Finding the share of Cd replaced by Mg at which ZnCdO2 (P3m1) reaches a target mean nearest-neighbour distance

Using PBEsol in VASP 6.6.1, we searched for the share of Cd replaced by Mg at which the mean nearest-neighbour distance of ZnCdO2 (P3m1) equalled 1.987 Å within 0.002 Å. Calculations were limited to the settings 0, 25, 50, 75 and 100 %.

The first run, at 75 %, gave 1.981 Å. Too low, but one run alone did not reveal which way to move. A run at 100 % followed and gave 1.973 Å. According to a straight line through the two latest points, the target lay near 56 %. A run at 50 %, as close to this as possible, gave 1.988 Å. This was within the tolerance of the target, and the search ended after three runs.